A density of states near the Fermi level of 0.702 states/eV per atom, to within 0.040 states/eV per atom, is the aim of a search among 14 crystals that contain niobium. Candidates are calculated one at a time with PW91 in VASP 6.6.1.

Values of the volume per atom, obtained in earlier calculations, are given for each candidate in the following table.

| candidate | structure | volume per atom (Å³) |
|---|---|---|
| ScNb2 | P6_3/mmc | 19.4 |
| NbPt | NiAs type | 19.5 |
| NbWSi3Ge | Amm2 | 14.8 |
| Nb2InC | P6_3/mmc | 16.0 |
| TaNb | CsCl type | 18.3 |
| Nb2VSi5Ge | I4mm | 14.6 |
| NbRh | NiAs type | 18.2 |
| Nb2Al | P6_3/mmc | 17.3 |
| MgNb2 | P6_3/mmc | 18.4 |
| Nb2CuRu | P4/mmm | 15.8 |
| NbAl6W | Cmmm | 15.6 |
| TaNb3W4 | Cmmm | 17.1 |
| NbAlCo2 | P4/mmm | 13.2 |
| NbN | WC type | 11.2 |

The choice is guided by earlier results for crystals that contain niobium, in which those with a larger volume per atom mostly have a higher density of states near the Fermi level. The search starts with Nb2Al, giving 0.766 states/eV per atom. The result exceeds the target, and a candidate with a smaller volume per atom is therefore chosen, namely TaNb3W4 (17.1 Å³). It yields 0.697 states/eV per atom. With this result, the search is concluded. This crystal meets the target.